# Pressure required for a given product of resistivity and mean free path of Sc (hcp)

Target: product of resistivity and mean free path of Sc (hcp) equal to 8.707 ×10⁻¹⁶ Ω m² ± 0.020 ×10⁻¹⁶ Ω m², varying the pressure. Method: r2SCAN, run in the unnamed code. The set of permitted settings is restricted to 0, 1.5, 3 and 4.5 GPa.

The first run, at 0 GPa, gives 9.100 ×10⁻¹⁶ Ω m². With 1.5 GPa, the next run gives 8.959 ×10⁻¹⁶ Ω m². This setting was chosen because the first run, made at the outermost available setting, gave a value above the target, which leaves settings on one side only. A straight line through the two most recent runs puts the target at roughly 4.2 GPa. The next run uses 4.5 GPa, the closest possible setting, and yields 8.703 ×10⁻¹⁶ Ω m². The deviation from 8.707 ×10⁻¹⁶ Ω m² is within the tolerance. The search is complete after three runs.

All runs described above are listed below in the order in which they were made.

```
pressure (GPa)  resistivity × mean free path (×10⁻¹⁶ Ω m²)
0                                                    9.100
1.5                                                  8.959
4.5                                                  8.703
```